I looked for the biaxial strain in the (001) plane at which the volume per atom of TiSnSe4 (Imma) hits 23.664 Å³ (tolerance 0.030 Å³), using PBEsol in GPAW. Runs are only available at -2.25, -1.5, -0.75 and 0 %.

First run at 0 %, result 24.084 Å³. The value is too high, and since stretching a crystal usually gives it more volume, the next run uses −1.5 %. It gives 23.655 Å³. Close enough to 23.664 Å³, so that ends the search after two runs. An interpolation between the runs puts exactly 23.664 Å³ at about −1.469 %.